## Choosing the biaxial strain in the (111) plane that gives ZnO (zinc blende) a wanted mean nearest-neighbour distance

Using RPBE in VASP, we look for the biaxial strain in the (111) plane that brings the mean nearest-neighbour distance of ZnO (zinc blende) to 2.010 Å, within 0.001 Å. We're limited here, because the only settings available for a run are -2, -1, 0, +1 and +2 %.

The first run is at −1 %, and it comes out at 2.019 Å. The value so far is too high, and since stretching a crystal usually moves its atoms apart, the next setting to try is −2 %, which gives 2.010 Å. That result is within the tolerance, and the search ends.